Setting the biaxial strain in the (0001) plane for a given band gap of K2GeF6 (P-3m1)

Sought is the biaxial strain in the (0001) plane at which K2GeF6 (P-3m1) has a band gap of 8.331 eV (within 0.010 eV). Calculations with HSE06@PBE in GPAW are used for this. The crystal structures had been relaxed with PBEsol before these calculations. Runs can be performed at the following settings only: -1.2, 0, +1.2 and +2.4 %.

First, 0 % is tried. This gives 8.463 eV. This is too high, and with one run it is not yet known which way to go. A second run is made at +2.4 %, giving 8.331 eV. With this, the target of 8.331 eV is met within the tolerance, and the search is ended.